We search 12 crystals that contain yttrium for an elastic constant C11 of 46.8 GPa, within 10.0 GPa. Each candidate is calculated in turn with PET-OMat-S in UPET 0.3.1. Earlier calculations give the mean nearest-neighbour distance of each candidate. The table lists these values.

\begin{tabular}{lrr}
\hline
candidate & structure & mean nearest-neighbour distance (Å) \\
\hline
Li2YB2C & I4/mmm & 1.94 \\
Y2Sc6CN & Fm-3m & 2.52 \\
Y3V3Tl2C2 & P-4m2 & 2.40 \\
TbYZr2Cu4Ru4 & P3m1 & 2.71 \\
YZn2Si2 & P-3m1 & 2.56 \\
YAlP2 & P3m1 & 2.47 \\
NaYNi4Si2 & P-6m2 & 2.46 \\
Na3SrYSe4 & P-43m & 2.85 \\
Y2Pd2SiTe & R3m & 2.73 \\
YCr2BiO6 & R3 & 2.11 \\
YSc4N5 & I4/mmm & 2.23 \\
Lu5Y2GaN8 & P4/mmm & 2.32 \\
\hline
\end{tabular}

The choice follows a trend seen in earlier results for crystals that contain yttrium. Those with a larger mean nearest-neighbour distance mostly have a lower elastic constant C11.

The search begins with YAlP2, which gives an elastic constant C11 of 81.6 GPa.

Since the result is too high, Y2Sc6CN comes next. Its mean nearest-neighbour distance of 2.52 Å is larger. The calculation gives 97.0 GPa.

For Y2Sc6CN, the value moved away from the target, contrary to the rule of thumb. The mean nearest-neighbour distance alone does not decide the result. We continue. Since the result is too high, TbYZr2Cu4Ru4 comes next. Its mean nearest-neighbour distance of 2.71 Å is larger. The calculation gives 176.1 GPa.

This result goes the wrong way. By the rule of thumb, TbYZr2Cu4Ru4 should have come closer. Clearly the mean nearest-neighbour distance is not the only factor. The search continues. Since the result is too high, Na3SrYSe4 comes next. Its mean nearest-neighbour distance of 2.85 Å is larger. The calculation gives 43.0 GPa.

This meets the target of 46.8 GPa, so the search ends here.